Calculations with PET-OMat-S in UPET were run on one candidate at a time to find which of 12 crystals that contain platinum had a shear modulus of 18.8 GPa, within 3.0 GPa.

The following values of volume per atom, one per candidate, came from earlier calculations.

```
candidate    structure  volume per atom (Å³)
PtBi4           P4/nbm                  28.6
Al8Pt5Ru3        Pm-3m                  14.1
Ni3Pd2PtRu2       Pmm2                  13.4
Pd3Pt2IrGe3         Pm                  15.6
FeCoPt            I4mm                  13.0
Ni3PdPt4Si8         Pm                  14.1
Fe5Co3NiPt        Amm2                  11.8
Zr2PtSnS8         C2/c                  23.1
FeNi6Pt          Fm-3m                  11.6
Ti4Pd3PtGe4      P-43m                  17.7
Ni5Pt3Si8           Cm                  13.4
CoPt2RuSi8        P2/m                  15.1
```

Earlier results for crystals that contain platinum showed that those with a larger volume per atom mostly had a lower shear modulus. This guided the choice of candidates.

The first calculation, for FeCoPt, gave 39.8 GPa.

To bring the value down toward the target, Ti4Pd3PtGe4 was taken next for its larger volume per atom of 17.7 Å³. The result was 55.6 GPa.

Against the rule of thumb, the value for Ti4Pd3PtGe4 lay further from the target, so volume per atom was not all that counted. More candidates followed. Since the last result exceeded the target, Zr2PtSnS8 was tried next, as its volume per atom of 23.1 Å³ was larger. It gave 20.4 GPa.

With a result within the tolerance around the target of 18.8 GPa, this crystal was taken as the match after three runs.